The question here is at which biaxial strain in the (001) plane the mean nearest-neighbour distance of AlP (zinc blende) reaches 2.3769 Å, within 0.0008 Å. We answer it with PBE+D3 calculations in Quantum ESPRESSO. The available settings are limited to -1, -0.5, 0, +0.5 and +1 %.

The first calculation is done at +0.5 %. It comes out at 2.3755 Å. Our current value is too low, and stretching a crystal usually moves its atoms apart. The search therefore moves to +1 %, which gives 2.3794 Å. Neither +0.5 % nor +1 %, which are neighbours among the settings, gives a result within the tolerance, although the target of 2.3769 Å lies between their results. The closest is +0.5 %, with 2.3755 Å. A straight line between the two points reaches the target at about +0.68 %.